The effective electron mass as a selection criterion for crystals that contain indium

Target: an effective electron mass of 0.103 mₑ, within 0.020 mₑ, among 10 crystals that contain indium. Method: PBEsol in GPAW 26.7.0, one candidate per run.

Earlier calculations give the band gap for every candidate, as the following table shows.

| candidate | structure | band gap (eV) |
|---|---|---|
| KInF4 | I-4m2 | 4.1 |
| Al3InAs2P2 | Pmm2 | 1.1 |
| InAsF4 | Cmmm | 0.8 |
| AlGa3InAs5 | C2 | 0.4 |
| AlGa2InO6 | R3 | 2.6 |
| In2CdTe4 | I-4 | 0.8 |
| AlIn2As3 | C222 | 0.3 |
| ZnIn2Se4 | Ama2 | 0.7 |
| AlInAs2 | Pmn2_1 | 0.6 |
| In2Ag2GeS6 | Cc | 0.7 |

Among crystals that contain indium, a larger band gap has mostly gone together with a larger effective electron mass in earlier results. The search uses this as a guide. Al3InAs2P2 is calculated first, and its effective electron mass is 0.294 mₑ. The result lies above the target, which points to a smaller band gap. The next candidate is AlGa3InAs5, with 0.4 eV, and it gives 0.031 mₑ. A linear estimate from the last two results places the target near a band gap of 0.6 eV. The closest remaining candidate is AlInAs2, with 0.6 eV, which yields 0.056 mₑ. The value is too low, so the search turns to a larger band gap: InAsF4, at 0.8 eV, gives 0.592 mₑ. The value is too high. We move to a smaller band gap and take ZnIn2Se4 (0.7 eV), which gives 0.095 mₑ. The deviation is within the tolerance. The crystal sought has therefore been found after five runs.